# Determination of the biaxial strain in the (110) plane at which Al2CoNi (P4/mmm) attains a prescribed volume per atom

For Al2CoNi (P4/mmm), the biaxial strain in the (110) plane is sought at which the volume per atom amounts to 11.523 Å³, with a tolerance of 0.007 Å³. Calculations with PBEsol in VASP serve to find it. The settings open to calculation are restricted to -3.6, -2.4, -1.2 and 0 %.

A value of 11.380 Å³ results from the first run, at -3.6 %.

The value obtained so far is too low. Since stretching a crystal usually gives it more volume, the next run is made at -2.4 %, which gives 11.422 Å³.

A straight line through the last two runs reaches the target at about +0.5 %. The nearest available setting is 0 %, which gives 11.521 Å³.

The tolerance is thereby met, and no further runs are needed.